The task is to find the biaxial strain in the (001) plane at which Cu3SbS4 (I-42m) has a density of 4.744 g/cm³, within 0.007 g/cm³. The calculations are carried out with r2SCAN in VASP. The runs are restricted to -1, 0, +1 and +2 %, and no other settings can be used.

We start at 0 %, which gives 4.724 g/cm³.

Our value is too low. It is known that stretching a crystal usually lowers its density, so the search continues with -1 %. This gives 4.758 g/cm³.

Between -1 % and 0 % the result passes through 4.744 g/cm³, but neither setting gives a value within the tolerance. The nearer one is -1 %, with 4.758 g/cm³. On a straight line between the two results, the target would sit at approximately -0.6 %.